Here the goal is a gap between filled and empty levels of 0.029 eV for NaCuO2 (C2/m), within 0.010 eV, and the setting to vary is share of O replaced by F. All runs use PBE in CP2K 2026.2. As for the grid, it covers 0, 8.33, 16.67 and 25 % and nothing in between, since no other settings could be run.

Starting at 8.33 %, the result is 0.061 eV. Since the value is too high and a single point gives no direction, I tried 25 % next, which gives 0.000 eV. The last two results, joined by a straight line, hit the target at roughly 17.1 %. So next is 16.67 %, giving 0.028 eV. With that, the target is met within tolerance and no further runs are needed.